The shear strain ε_xy at which the energy above the undeformed crystal of HgTe (zinc blende) reaches 3.6 meV/atom, within 0.2 meV/atom, was determined by calculations with PBE in the unnamed code. The settings at which runs are possible are limited to +0.29, +0.57, +0.86, +1.14, +1.43, +1.71 and +2 %.

A first run was made at +0.86 % and gave 0.7 meV/atom. It is known that the energy rises as the crystal is deformed further. With the current value too low, the search was therefore moved to +1.14 %, where 1.2 meV/atom was found. The step brought the value closer, but not close enough, so +1.71 % was tried next, further in the same direction. It gave 2.6 meV/atom. Going further in the same direction, a run at +2 % was made, giving 3.5 meV/atom. The target of 3.6 meV/atom is met within the tolerance, so no further runs were needed.